What biaxial strain in the (001) plane brings the volume per atom of AlGa4As5 (I-4) to 23.67 Å³, within 0.02 Å³? This was settled by calculations with GFN1-xTB, using tblite. The answer has to be looked for among 0, +0.5, +1 and +1.5 %, since runs are possible at these settings only.

A first run was made at 0 % and gave 23.55 Å³.

So far the value is too low. The next setting, +1 %, was picked on the side indicated by the fact that stretching a crystal usually gives it more volume, and it gave 23.79 Å³.

A straight line through the last two runs reaches the target at about +0.50 %. The nearest available setting, +0.5 %, was run next and gave 23.68 Å³.

This agrees with the target of 23.67 Å³ within the tolerance. In total, three runs were made.

Below, each of the runs is listed in the order in which it was done.

| strain (%) | volume per atom (Å³) |
|---|---|
| 0 | 23.55 |
| 1 | 23.79 |
| 0.5 | 23.68 |